### Searching films that contain iron for a target maximum atomic spin moment

The goal is a maximum atomic spin moment of 3.099 μB, within 0.020 μB, among 9 films that contain iron. We calculate candidates one by one with vdW-DF in SIESTA. We take the structures from an earlier relaxation with PBEsol.

The following table gives the density of states near the Fermi level of the candidates, taken from earlier calculations.

```
candidate,crystal structure,film,DOS within 0.2 eV of the Fermi level (states/eV per atom)
Fe2PdPt(110),Pmmm,8.7 Å,0.878
AlFeNi2(110),–,"8 Å, Fe at the surface",0.890
Fe3Ni(111),Cu3Au type,6.0 Å,1.101
Fe3Co2Ni(110),P4/mmm,8.0 Å,0.702
Al2FeNi3(110),–,"12 Å, Fe at the surface",0.654
CrFe2(10-10),P-3m1,13.7 Å,1.022
FeNi(110),P4/mmm,10.5 Å,0.885
Fe3Pd(111),Cu3Au type,6.4 Å,1.277
FeRu(0001),–,"8 Å, Fe at the surface",1.348
```

For films that contain iron, earlier results link a higher density of states near the Fermi level to a smaller maximum atomic spin moment in most cases, and we pick candidates accordingly.

For FeRu(0001), the first candidate, we get 2.540 μB.

The value falls short, and Fe2PdPt(110) (density of states near the Fermi level 0.878 states/eV per atom, which is lower) comes next, giving 3.090 μB.

The search therefore ends with this crystal as the one we are looking for.